For VCoSi (half-Heusler), we look for the biaxial strain in the (001) plane at which the minimum optical phonon frequency equals 285 cm⁻¹ within 2 cm⁻¹. Each run uses PBEsol in VASP. We can run the calculation only at 0, +1, +2 and +3 %.

A first calculation at 0 % returns 309 cm⁻¹. An extreme setting starts the search, and its result exceeds the target. This leaves candidates on one side only. Among them, +2 % comes next and gives 286 cm⁻¹. This meets the target 285 cm⁻¹ within the tolerance and ends the search after two runs.